This search goes through 15 crystals that contain tantalum to find one with a mean nearest-neighbour distance of 2.76 Å, within 0.03 Å. Candidates are calculated one by one with MACE-MPA-0, using MACE 0.3.16. The mean atomic mass is known for all candidates and is given below.

```
candidate               mean atomic mass (u)
TaWSi2 (Pmc2_1)                          105
Ta2CS (Amm2)                             101
TaCo3CuW (R3m)                           101
TaWSb2 (P-6m2)                           152
Ca2ScTaO6 (Fm-3m)                         40
TaVSb2O10 (Cm)                            45
Ta2Mo2Si5Ge3 (Amm2)                       76
TaVW2 (P4/mmm)                           150
Ba4TaNbAl2O12 (I4/mmm)                    53
TaRuGe (P4/nmm)                          118
TaCrMo2N4 (P3m1)                          60
La2YTaO7 (Cmmm)                           60
Na2TaNbO6 (C2/c)                          42
Ta2Ag2P3Cl3 (Amm2)                        78
TaInPb2O6 (P4/mmm)                        81
```

To decide which candidate to try, we use what is known about crystals that contain tantalum. Earlier results show that those with a higher mean atomic mass mostly have a larger mean nearest-neighbour distance.

Starting with TaCrMo2N4, we obtain 2.15 Å.

The result is below the target. The next choice is a crystal with a higher mean atomic mass: TaVW2, at 150 u. It gives 2.75 Å.

The result lies within the tolerance around the target, which makes this crystal the answer to the search.